Tuning the lattice parameter a of WS2 (P6_3/mmc) by pressure

At what pressure is the lattice parameter a of WS2 (P6_3/mmc) equal to 3.12 Å, within 0.01 Å? We answer with r2SCAN+rVV10 runs in VASP. Runs are possible only at 0, 2, 4 and 6 GPa.

We begin at 0 GPa and obtain 3.17 Å.

Because pressure usually shortens the lattice parameters, a result that is too high calls for 4 GPa next. It gives 3.14 Å.

A straight line through the last two runs reaches the target at about 6.7 GPa. The nearest available setting is 6 GPa, which gives 3.12 Å.

Close enough to 3.12 Å, within the tolerance. Done.

The table below collects each run in turn, from first to last.

```
pressure (GPa)  a (Å)
0                3.17
4                3.14
6                3.12
```